Using BEEF-vdW in VASP, we calculate the band gap of 10 crystals that contain sulfur one at a time until one lies within 0.030 eV of 0.150 eV. All structures had been relaxed beforehand with HSE06.

The following table gives the known mean atomic mass for each candidate.

| candidate | structure | mean atomic mass (u) |
|---|---|---|
| Zn2Cu4SiGeS8 | C2 | 46.38 |
| Na2ZnSnSe3S | Cm | 62.38 |
| Pb6Te3SeS2 | Pmmm | 147.42 |
| Na2TiZnSe3S | Cm | 53.52 |
| Na4TiZn2SnSe6S2 | Cm | 57.95 |
| In2S3 | R-3c | 65.16 |
| ZnGa2CdCu2S6 | P1 | 53.06 |
| Ca2Ti2SO5 | Fmm2 | 28.79 |
| Ca2Ti2S3O3 | Fmm2 | 32.01 |
| Ca2Ti2S5O | Fmm2 | 35.22 |

For crystals that contain sulfur, earlier results link a higher mean atomic mass to a smaller band gap in most cases. The choice of candidates follows this rule.

First we calculate Na2ZnSnSe3S: the band gap is 0.466 eV. Since the value is above the target, the next choice is In2S3, whose mean atomic mass is higher at 65.16 u. The result is 0.589 eV. The result for In2S3 moved away from the target, against the rule of thumb. The mean atomic mass is therefore not all that counts, and the search goes on. We need a lower value and therefore a higher mean atomic mass. The next candidate, Pb6Te3SeS2 (147.42 u), yields 0.166 eV. With this result the target of 0.150 eV is met, and the search among the crystals is complete.